A crystal with a chosen change in volume per atom among sulfur-doped crystals

Which of 11 sulfur-doped crystals has a change in volume per atom of 2.54 %, within 0.20 %? Each candidate is calculated in turn. The calculations use PBEsol in the unnamed code. For each candidate, the distance to the site's neighbours is known from previous calculations. The table collects these values.

| candidate | crystal structure | defect | mean distance to neighbours (Å) |
|---|---|---|---|
| MgSiO3 | Pnma | S-doped, cell of 40 atoms | 2.193 |
| Ti8C5 | R-3m | S-doped, cell of 26 atoms | 2.257 |
| ScAlN2 | C2/m | S-doped, cell of 48 atoms | 2.352 |
| CaSiO3 | cubic perovskite | S-doped, cell of 40 atoms | 2.090 |
| B3PC6N2 | P1 | S-doped, cell of 48 atoms | 1.818 |
| InCuO2 | R-3m | S-doped, cell of 28 atoms | 2.013 |
| Cd2Si2As3P | C2 | S-doped, cell of 32 atoms | 2.492 |
| Ba2LaTaO6 | R-3 | S-doped, cell of 30 atoms | 2.538 |
| Ga4SnSb2Se | I-42m | S-doped, cell of 32 atoms | 2.507 |
| BiVO4 | I4_1/amd | S-doped, cell of 36 atoms | 2.099 |
| CdSiAs2 | I-42d | S-doped, cell of 32 atoms | 2.502 |

The candidates are sulfur-doped crystals. For such sulfur-doped crystals, earlier results link a larger distance to the site's neighbours with a smaller change in volume per atom in most cases. The choice relies on this link. First candidate: S-doped Ga4SnSb2Se. The calculation gives −1.03 %. This lies below the target. The search moves to a smaller distance to the site's neighbours. The candidate is S-doped InCuO2 (2.013 Å), and it gives 3.58 %. The last two results suggest, on a straight line, a distance to the site's neighbours of about 2.124 Å. The nearest candidate still open is S-doped BiVO4 (2.099 Å). Its result is 3.23 %. Drawn straight through the last two results, the line meets the target near 2.269 Å in distance to the site's neighbours. S-doped Ti8C5 comes nearest of the rest, at 2.257 Å. The value is 2.52 %. It matches the target of 2.54 %. The search stops after four runs.